### Search over share of Ga replaced by Ti for the linear thermal expansion coefficient at 300 K of GaN (rock salt)

The question was at which share of Ga replaced by Ti the linear thermal expansion coefficient at 300 K of GaN (rock salt) reached 6.65 ×10⁻⁶/K, within 0.30 ×10⁻⁶/K. It was answered with PBEsol calculations in VASP. Runs were available for 0, 25, 50, 75 and 100 %, and only for these.

At 0 %, the starting point, the result was 12.85 ×10⁻⁶/K.

The first run used a setting at one end of the range and gave a value that was too high. The search therefore moved to the only side left and tried 25 %, which gave 11.60 ×10⁻⁶/K.

A further step in the same direction, to 50 %, gave 9.84 ×10⁻⁶/K.

A straight line through the last two runs reached the target at about 95 %. The nearest available setting was 100 %, which gave 6.53 ×10⁻⁶/K.

With this the target of 6.65 ×10⁻⁶/K was met within the tolerance, and the search stopped.

The runs described above are listed below in the order in which they were carried out.

| share replaced (%) | linear thermal expansion at 300 K (×10⁻⁶/K) |
|---|---|
| 0 | 12.85 |
| 25 | 11.60 |
| 50 | 9.84 |
| 100 | 6.53 |